Using UPET with PET-MAD-S 1.6, we search for the strain along [010] under uniaxial stress at which the density of ZrTaVSi6 (P2) equals 6.237 g/cm³, allowing 0.004 g/cm³. Runs can be performed at -0.75, 0, +0.75 and +1.5 %, but not at any intermediate setting.

Starting at 0 %, we obtain 6.299 g/cm³.

Because stretching a crystal usually lowers its density, a value that is too high points toward +1.5 %. That run gives 6.239 g/cm³. This matches the target of 6.237 g/cm³ within the tolerance, so the search ends.